Here we look for the biaxial strain in the (0001) plane at which the Fermi velocity of NaMoO2 (R-3m) equals 6.342 ×10⁵ m/s, within 0.030 ×10⁵ m/s, based on r2SCAN calculations in VASP 6.6.1. The crystal structures were relaxed with PBEsol before these calculations. Runs are available only at the following settings: -1.2, 0, +1.2 and +2.4 %.

The search starts at 0 %, which gives 6.525 ×10⁵ m/s. Since the result lies above the target and one run says nothing about the trend, a second run is made at -1.2 %. It yields 6.703 ×10⁵ m/s. From a straight line through the two latest results, the target should be reached at roughly +1.2 %. At +1.2 %, the nearest setting available, the result is 6.342 ×10⁵ m/s. That is within the tolerance of the target, so the search ends after three runs in total.